Searching crystals of four elements for a given shear modulus

Target: a shear modulus of 83.79 GPa, within 4.00 GPa. Candidates: 11 crystals of four elements. Each is calculated in turn with PBEsol in VASP.

Known values of the formation energy, from earlier calculations:

| candidate | formation energy (eV/atom) |
|---|---|
| SrCaMg4Sb4 (C2/m) | -0.73 |
| Al2Ga3InN6 (P-4m2) | -0.78 |
| Ti3Co3Si2Ge (P-62m) | -0.79 |
| MgZrAl2O6 (P4/mmm) | -2.80 |
| BaScGeH (P-6m2) | -0.60 |
| AlGaAg2Se4 (I-4) | -0.49 |
| TaNbGa2O8 (P2) | -2.49 |
| Sc2SiSnO7 (Cm) | -2.86 |
| Mg3Zn2CdO6 (P31m) | -2.02 |
| Ti2SiSnO8 (Pmmm) | -2.60 |
| CsRbTeSe4 (Cm) | -0.63 |

Earlier results for crystals of four elements show that those with a higher formation energy mostly have a lower shear modulus. This guides the choice of candidate.

Starting with CsRbTeSe4 gives 9.11 GPa. The last result is too low. A lower formation energy points to TaNbGa2O8 (-2.49 eV/atom), which gives 84.23 GPa. This crystal meets the target of 83.79 GPa, and the search ends after two runs.